The lattice parameter a of Rb2BrF (P4/mbm) depends on the pressure. Using PBE in CP2K 2026.2, we search for the setting that brings it to 8.160 Å, within 0.040 Å. Calculations can be carried out only at the following settings: 0, 2, 4 and 8 GPa.

At 2 GPa, the calculation yields 7.798 Å.

It is known that pressure usually shortens the lattice parameters. With the present value too low, the search therefore continues with 0 GPa, and the result is 8.156 Å.

This result lies within the tolerance of the target, and the search ends here.